Target: a longitudinal speed of sound of 4.665 km/s, within 0.070 km/s, among 12 crystals of space group Pm that contain germanium. Each candidate is calculated separately with MACE-MPA-0 in MACE. The mean atomic mass is already known for each candidate:

| candidate | mean atomic mass (u) |
|---|---|
| Ni3PtGe4 | 82.7 |
| Ni2PdPtGe4 | 88.7 |
| NiPd2PtGe4 | 94.6 |
| WGeO5 | 48.1 |
| GeSnBiSb3Te8 | 127.6 |
| PdPt3Si2Ge2 | 111.6 |
| Ni2PdPtSi3Ge | 72.0 |
| Si4Ge3Pb4C5 | 76.2 |
| Co6Ni2Si3Ge | 52.3 |
| Ni2PtRuSi2Ge2 | 76.9 |
| CoPd5Si2Ge | 80.0 |
| NiPd3Si2Ge2 | 72.4 |

Past results on crystals of space group Pm that contain germanium point one way. A higher mean atomic mass usually comes with a lower longitudinal speed of sound, and that helps decide what to try. First candidate: CoPd5Si2Ge. Its longitudinal speed of sound comes out at 5.049 km/s. That's too high, so next is a crystal with a higher mean atomic mass: Ni2PdPtGe4, at 88.7 u. It gives 4.380 km/s. A straight line through the last two results puts the target at a mean atomic mass of about 85.0 u. Among the remaining candidates, Ni3PtGe4 comes nearest, at 82.7 u. It gives 4.480 km/s. Nothing found after three runs. The goal was 4.665 km/s, and the results point to a mean atomic mass somewhere between 80.0 u and 82.7 u. No candidate left to try sits in that range. The nearest value came from Ni3PtGe4, with 4.480 km/s.